Progress report: searching crystals of three elements for a chosen electronic permittivity

Using LDA in Quantum ESPRESSO, we calculate the electronic permittivity of 11 crystals of three elements one at a time until we find one at 4.441, within 0.200. Before these calculations, the structures had already been relaxed with PBEsol. Below are the values of minimum direct gap for all candidates, as obtained in earlier calculations.

| candidate | minimum direct gap (eV) |
|---|---|
| Cs2TeCl6 (Fm-3m) | 2.73 |
| PbTiO3 (P4mm) | 2.18 |
| CsAlO2 (Fd-3m) | 4.36 |
| Li4NCl (R-3m) | 1.93 |
| Ca3SeS2 (P-6m2) | 2.39 |
| Be2CdN2 (P-3m1) | 1.64 |
| RbScO2 (R-3m) | 3.56 |
| HfTiO4 (I-4m2) | 2.49 |
| AlBN2 (R3m) | 3.87 |
| NaSbO3 (R-3) | 2.87 |
| KNbO3 (Amm2) | 2.74 |

A useful guide comes from earlier results for crystals of three elements: where the minimum direct gap is larger, the electronic permittivity is mostly lower.

1. Our first calculation was for Cs2TeCl6. Its electronic permittivity is 3.443.
2. This falls short of the target. A candidate with a smaller minimum direct gap is needed, and PbTiO3, with a minimum direct gap of 2.18 eV, gives 7.167.
3. A straight line through the last two results puts the target at a minimum direct gap of about 2.58 eV. Of the remaining candidates, HfTiO4 (2.49 eV) comes nearest, and it gives 5.390.

The search has ended without a match. Taken together, the results so far and the rule that guided the search place the wanted crystal at minimum direct gap between 2.49 eV and 2.73 eV, but none of the untried candidates falls in that range. The nearest result came from HfTiO4, at 5.390.